### Selection from crystals of space group C2/c by minimum direct gap

Which of 12 crystals of space group C2/c has a minimum direct gap of 2.439 eV, within 0.200 eV? The minimum direct gap is calculated with PBE0@PBE in GPAW 26.7.0, one candidate at a time. The crystal structures had been relaxed beforehand with PBE.

The candidates and their known mean atomic mass are as follows.

```json
[
  {"candidate": "NaLiC2", "mean atomic mass (u)": 13.49},
  {"candidate": "CaAlF5", "mean atomic mass (u)": 23.15},
  {"candidate": "MgGeO3", "mean atomic mass (u)": 28.99},
  {"candidate": "Cs3GaP2", "mean atomic mass (u)": 88.40},
  {"candidate": "SrC2", "mean atomic mass (u)": 37.21},
  {"candidate": "LiNbO3", "mean atomic mass (u)": 29.57},
  {"candidate": "SiGe", "mean atomic mass (u)": 50.36},
  {"candidate": "GeO2", "mean atomic mass (u)": 34.88},
  {"candidate": "Rb3GaP2", "mean atomic mass (u)": 64.68},
  {"candidate": "SiSn", "mean atomic mass (u)": 73.40},
  {"candidate": "K3GaP2", "mean atomic mass (u)": 41.49},
  {"candidate": "AgAsO3", "mean atomic mass (u)": 46.16}
]
```

As a guide, earlier data on crystals of space group C2/c show that the minimum direct gap is mostly smaller for those whose mean atomic mass is higher.

1. For CaAlF5, the first candidate, the minimum direct gap comes out as 10.177 eV.
2. The value lies above the target, so Cs3GaP2, whose mean atomic mass is higher at 88.40 u, is calculated next. It gives 2.502 eV.

The search ends here, since this crystal meets the target within the tolerance.